Reaching a target density for GaIn2As2N (P3m1) by varying the pressure

This section asks which pressure gives GaIn2As2N (P3m1) a density of 5.88 g/cm³, within 0.02 g/cm³. Each run is a PET-OMAD-S calculation in UPET 0.3.1. Runs are only possible at the following settings: 0, 1.5, 3, 4.5 and 6 GPa.

At 0 GPa, the starting point, the result is 5.76 g/cm³. It is well established that pressure raises the density. With the current value too low, the sensible next choice is 3 GPa, and it yields 6.01 g/cm³. A straight line through the last two runs reaches the target at about 1.4 GPa. The nearest available setting is 1.5 GPa, which gives 5.89 g/cm³. With the result inside the tolerance around the target of 5.88 g/cm³, the search is complete.